# Which share of Ta replaced by V gives TaB2 (P6/mmm) the wanted maximum zone-centre vibration frequency

To find the share of Ta replaced by V that gives TaB2 (P6/mmm) a maximum zone-centre vibration frequency of 949.0 cm⁻¹ within 3.0 cm⁻¹, I ran PET-OMAD-S calculations in UPET 0.3.1. We can only run the calculations at 0, 33.3, 66.7 and 100 %.

I started at 0 %, which gives 785.2 cm⁻¹. With the first run at the limit of the range giving a value that was too low, every remaining setting lies on one side of it. Next in line was 33.3 %, which gave 871.7 cm⁻¹. The last two runs give a linear estimate of about 63 %. The next run is at 66.7 %, the nearest setting, and gives 941.5 cm⁻¹. Right direction, too short a step. Going further, to 100 %, gives 947.9 cm⁻¹. That is close enough to 949.0 cm⁻¹, so no further runs are needed.